Which of the sheets that contain iodine has the wanted ionisation energy

This entry searches 11 sheets that contain iodine for an ionisation energy of 7.173 eV, within 0.040 eV. Each candidate is calculated in turn with HSE06@PBE in GPAW. All calculations start from structures that had been relaxed with r2SCAN+D3(BJ).

Below is the band gap for every candidate. These values were calculated earlier.

| candidate | form | band gap (eV) |
|---|---|---|
| LaIO | single layer | 5.4 |
| PbI2 | 4 layers | 2.9 |
| CdI2 | 3 layers | 3.1 |
| BiI3 | 2 layers | 3.2 |
| Mg3ICl5 | single layer | 6.1 |
| Mg4I5Br3 | 2 layers | 4.7 |
| BiSbS2I2 | 2 layers | 2.3 |
| ZnI2 | 3 layers | 3.5 |
| NbI2O | 3 layers | 1.7 |
| BiSbI6 | 3 layers | 2.6 |
| BiIO | 3 layers | 2.3 |

For sheets that contain iodine, the band gap and the ionisation energy mostly rise together. Earlier results show this. The choice of the next candidate follows it. The search starts with Mg3ICl5. The result is 7.915 eV. This is too high. A crystal with a smaller band gap is next: Mg4I5Br3, with 4.7 eV. It gives 7.038 eV. Linear estimate from the last two results: band gap of about 4.9 eV. Nearest remaining candidate: LaIO, at 5.4 eV. Result: 7.200 eV. The crystal meets the target. No further candidates are needed.